Here the aim was a density of 4.519 g/cm³, within 0.200 g/cm³, among 12 crystals of space group P-6m2. Each candidate was calculated in turn at the SevenNet-0+D3(BJ) level in SevenNet.

Each candidate's mean atomic mass, known in advance, appears in the table below.

| candidate | mean atomic mass (u) |
|---|---|
| KSrCO3F | 29 |
| WSeS | 98 |
| Mo2TeSe3 | 93 |
| GaSe | 74 |
| Al2SeS | 41 |
| RbCdHCO3 | 37 |
| Y4P2O3 | 52 |
| Ga2CuAgO4 | 47 |
| KCdCO3F | 33 |
| CrMoS4 | 46 |
| HfSiO4 | 45 |
| GaS | 51 |

For crystals of space group P-6m2, earlier results indicate that the density is mostly higher where the mean atomic mass is higher. This served as a guide in the search. For KSrCO3F, the first candidate, the calculated density is 3.010 g/cm³. The result falls short of the target. Moving to a higher mean atomic mass, we calculated Ga2CuAgO4 (47 u) and obtained 6.675 g/cm³. From the last two results, a straight line meets the target at a mean atomic mass of roughly 36 u. Among those left, RbCdHCO3 is nearest with 37 u, and its result is 4.110 g/cm³. Following the linear estimate of about 39 u for the mean atomic mass, the next candidate was Al2SeS (41 u), which yields 3.005 g/cm³. Contrary to expectation, Al2SeS brought the result further away. Other factors besides the mean atomic mass play a role, and the search goes on. Being too low, the value calls for a higher mean atomic mass. For CrMoS4, with 46 u, the result is 4.684 g/cm³. This crystal is therefore the one sought, and the search ended after five runs.